Goal: the biaxial strain in the (0001) plane at which the density of EuAg5 (P6/mmm) reaches 8.71 g/cm³, within 0.01 g/cm³. Calculations use PBE in VASP. The choice is limited to -1, -0.5, 0, +0.5 and +1 %. Runs at other settings are not possible.

Run 1, at 0 %: 8.78 g/cm³. Stretching a crystal usually lowers its density. The value so far is too high. So +0.5 % is tried next. It gives 8.73 g/cm³. The value moved toward the target but did not reach it. +1 %, further on, gives 8.68 g/cm³. Result: no available setting fits. The target of 8.71 g/cm³ falls between +0.5 % and +1 %. Neither result is within the tolerance. Best result: +0.5 %, with 8.73 g/cm³. A straight line between the two would hit the target near +0.70 %.